Which of 11 bismuth-doped crystals reaches a change in volume per atom of 3.2 %? A deviation of up to 0.1 % is accepted. The candidates are calculated one after the other, using PBE in GPAW 26.7.0. The following table gives the distance to the site's neighbours of the candidates. These values come from earlier calculations.

| candidate | crystal structure | defect | mean distance to neighbours (Å) |
|---|---|---|---|
| Si6Ge5Sn | Cm | Bi-doped, cell of 24 atoms | 2.73 |
| Si3Ge4Sn | Amm2 | Bi-doped, cell of 32 atoms | 2.75 |
| PbSe | rock salt | Bi-doped, cell of 32 atoms | 3.03 |
| BaLi4Se2I2 | P4/mmm | Bi-doped, cell of 36 atoms | 2.77 |
| CoNi3Si8 | Pm-3m | Bi-doped, cell of 24 atoms | 2.52 |
| Te5Se | P2 | Bi-doped, cell of 24 atoms | 3.01 |
| SiGe4 | R-3m | Bi-doped, cell of 30 atoms | 2.74 |
| ZnTe | zinc blende | Bi-doped, cell of 32 atoms | 2.68 |
| SnSe2 | I4_1/amd | Bi-doped, cell of 24 atoms | 2.90 |
| AuPtSn4 | R-3m | Bi-doped, cell of 24 atoms | 3.19 |
| SiPbC2 | R3m | Bi-doped, −1% biaxial strain in the (0001) plane, cell of 28 atoms | 2.26 |

For bismuth-doped crystals, earlier results link the distance to the site's neighbours to the change in volume per atom. A larger distance to the site's neighbours mostly means a smaller change in volume per atom. Candidates are chosen accordingly.

The first calculation is for Bi-doped Te5Se. The result is 0.1 %. The value lies below the target. So the next candidate should have a smaller distance to the site's neighbours. Bi-doped CoNi3Si8 is chosen, at 2.52 Å. Its result is 6.0 %. A linear estimate from the last two results gives a distance to the site's neighbours of about 2.75 Å. The closest remaining candidate is Bi-doped Si3Ge4Sn, with 2.75 Å. Its result is 2.9 %. Linear estimate: distance to the site's neighbours of about 2.73 Å. Nearest remaining candidate: Bi-doped Si6Ge5Sn, at 2.73 Å. Result: 3.4 %. Too high. The next pick is Bi-doped SiGe4, whose distance to the site's neighbours is larger, at 2.74 Å. It gives 3.2 %. With 3.2 %, Bi-doped SiGe4 matches the target of 3.2 %. No further candidates are calculated.